**Searching among films that contain manganese for a target maximum atomic spin moment**

Calculations with WC in FLEUR are used, one candidate at a time, to find which of 14 films that contain manganese has a maximum atomic spin moment of 3.67 μB to within 0.06 μB. Relaxed structures were taken from a prior step with PBEsol.

Listed in the following table is the density of states near the Fermi level of each candidate, as obtained in earlier calculations.

```
candidate       crystal structure                     film  DOS within 0.2 eV of the Fermi level (states/eV per atom)
Mn2AlCu(110)                 Pmmm                    8.6 Å                                                      0.767
Mn2AlAu(110)                 Pmmm                    9.0 Å                                                      0.841
MnFeCo2(110)                    –   8 Å, Mn at the surface                                                      0.810
MnNi2Sb(110)              Heusler                    4.2 Å                                                      0.770
MnFe2(001)                   Fmmm                   17.9 Å                                                      1.210
MnAl(101)                  P4/mmm                   12.8 Å                                                      0.683
Mn2Fe5Co3(110)                  –  10 Å, Mn at the surface                                                      0.949
Mn2CoNi(110)               P4/mmm                    8.1 Å                                                      1.126
MnSe(10-10)             NiAs type                   13.1 Å                                                      0.642
MnAlCdCu(110)                P4mm                    8.0 Å                                                      0.561
Mn3Ge(111)             Cu3Au type                    8.3 Å                                                      1.317
MnO(001)                rock salt                   17.4 Å                                                      0.483
MnBi(10-10)             NiAs type                   14.6 Å                                                      0.491
MnCu2Sn(001)                 Cmcm                    8.6 Å                                                      0.501
```

Earlier results for films that contain manganese show that those with a higher density of states near the Fermi level mostly have a smaller maximum atomic spin moment. This guides the choice among the candidates.

1. A first calculation for Mn2Fe5Co3(110) yields 2.84 μB.
2. The result is too low, so the next candidate should have a lower density of states near the Fermi level: MnAlCdCu(110), at 0.561 states/eV per atom, which gives 3.29 μB.
3. Too low a result points to a lower density of states near the Fermi level, and MnO(001), at 0.483 states/eV per atom, is calculated next, yielding 4.16 μB.
4. The last two results, joined by a straight line, point to a density of states near the Fermi level of about 0.527 states/eV per atom. With 0.501 states/eV per atom, MnCu2Sn(001) comes closest of the remaining candidates. Its result is 3.71 μB.

Here the tolerance is met, and this crystal is the one that was looked for.